Using MACE-MPA-0 in MACE, we calculate the maximum zone-centre phonon frequency without LO shift of 9 crystals that contain tin one by one until a value of 360.9 cm⁻¹, within 20.0 cm⁻¹, is found. The candidates and their known mean atomic mass are as follows.

```
candidate,mean atomic mass (u)
Ga2CdSnO6 (P-6m2),47
Zr2CoAuSn2 (R3m),113
SrAl2SnO6 (R3),36
Ni2MoSn (Heusler),83
BaSnSO2 (P4/mmm),64
Ba4Zr5SnO15 (Cmmm),55
Li2SnO3 (Cmc2_1),30
AgPdSn8 (C222),116
In7Cu4Sn (P-43m),98
```

Earlier results for crystals that contain tin show that those with a higher mean atomic mass mostly have a lower maximum zone-centre phonon frequency without LO shift. This guides the choice of candidates. SrAl2SnO6 is calculated first and gives a maximum zone-centre phonon frequency without LO shift of 702.7 cm⁻¹. Since the result exceeds the target, the next candidate has a higher mean atomic mass. This is Ni2MoSn (83 u), which gives 178.5 cm⁻¹. The linear estimate from the last two results places the target near a mean atomic mass of 67 u. The closest remaining candidate is BaSnSO2, at 64 u, which yields 364.8 cm⁻¹. It is the crystal that was looked for, and the search ends here.